## The strain normal to the plane of GeO2 (P4_2/mnm) as a function of biaxial strain in the (001) plane

We searched for the biaxial strain in the (001) plane that brings the strain normal to the plane of GeO2 (P4_2/mnm) to 1.03 % within 0.10 %, calculating each setting with PET-OMat-S in UPET. The available runs are restricted to -1.6, -0.8, +0.8 and +1.6 %, and intermediate settings were not computed.

Starting at +1.6 %, we obtain -0.89 %. It is known that a crystal that is stretched in a plane usually gets thinner across it. As the value so far is too low, the search turned to -0.8 %, where the result was 0.50 %. By a linear estimate from the last two results the target lies near -1.72 %, so the next run was at -1.6 %, the closest available, giving 1.03 %. With this the target of 1.03 % is met within the tolerance, and the search is complete.

All of these runs are collected in the following table in the order in which they were carried out.

| strain (%) | normal strain (%) |
|---|---|
| 1.6 | -0.89 |
| -0.8 | 0.50 |
| -1.6 | 1.03 |